Searching for a wanted substitution energy across point defects in crystals that contain germanium

We have 12 point defects in crystals that contain germanium, and we want to find one with a substitution energy of 1.230 eV, within 0.200 eV. The substitution energy is calculated with PBEsol in GPAW 26.7.0, one candidate at a time.

The table below lists the change in volume per atom of each candidate, known from earlier calculations.

```
candidate  crystal structure                                                             defect  change in volume (%)
W2Si3Ge                 Cmmm                                         Mo-doped, cell of 24 atoms                  -0.1
SiGe3                   P3m1                                          P-doped, cell of 36 atoms                  -0.4
Li2GePbS4              I-42m                                         Ga-doped, cell of 32 atoms                  -0.1
TaWSi2Ge2               Amm2                                         Ga-doped, cell of 36 atoms                   0.1
Si2Ge                   P3m1                                         Ga-doped, cell of 24 atoms                   0.6
GePbB2O6                 R-3                                         Zn-doped, cell of 40 atoms                   1.8
GeC                     P3m1                                          N-doped, cell of 30 atoms                  -0.1
Ta3SiGe5                  C2                                         Nb-doped, cell of 27 atoms                   0.0
Ge3C                    P3m1                                         Bi-doped, cell of 32 atoms                   1.4
Ge2N2O                Cmc2_1                                          P-doped, cell of 30 atoms                   1.7
K3LiGe4                 Pnma                                         Ba-doped, cell of 32 atoms                  -0.9
SiGe                    Imm2  As-doped, −1% biaxial strain in the (001) plane, cell of 32 atoms                   0.2
```

When we choose among the candidates, a pattern from earlier results helps. In point defects in crystals that contain germanium, those with a larger change in volume per atom mostly also have a higher substitution energy.

Our first choice is Ga-doped TaWSi2Ge2, and the calculation gives 0.216 eV. Too low, so next comes Ga-doped Si2Ge with a larger change in volume per atom of 0.6 %, giving 0.403 eV. Since the value is too low, a crystal with a larger change in volume per atom is chosen next. This is Bi-doped Ge3C, with 1.4 %, and it gives 1.595 eV. The search has now run its course without finding the crystal it was looking for. Based on the results and the rule we followed, the change in volume per atom of that crystal should lie between 0.6 % and 1.4 %. The remaining candidates all lie outside this range. For reference, the closest result was that of Bi-doped Ge3C, at 1.595 eV.